## Screening crystals of 5 elements for a target band gap

Using VASP with HSE06, 9 crystals of 5 elements are screened one at a time for a band gap of 1.145 eV, within 0.100 eV. Structures used here had been relaxed beforehand with PBE. Known values of mean atomic mass for all candidates are given in the following table.

| candidate | mean atomic mass (u) |
|---|---|
| CsRbHgPdI6 (P4/nmm) | 128.68 |
| BaSrTiSnO6 (Pmm2) | 48.75 |
| BaScAlB2O7 (R3) | 28.57 |
| Ba4Nb2AlFeO12 (Amm2) | 50.50 |
| NaCu2AuHg2I8 (F222) | 125.96 |
| SrZrTiPbO6 (Pmm2) | 52.99 |
| CsK2ScV2O8 (P-3m1) | 34.71 |
| YScAlInN4 (Cm) | 41.46 |
| Ga4Tl4TeSe6S (Amm2) | 108.12 |

Within crystals of 5 elements, the mean atomic mass and the band gap have tended to move in opposite directions: those with a higher mean atomic mass mostly have a smaller band gap. This informs the choice. The first candidate is SrZrTiPbO6, and its band gap comes out as 3.714 eV. Next, Ga4Tl4TeSe6S, picked for its higher mean atomic mass of 108.12 u because the last value was too high. It returns 1.140 eV. Target of 1.145 eV met. This crystal is the one the search was after.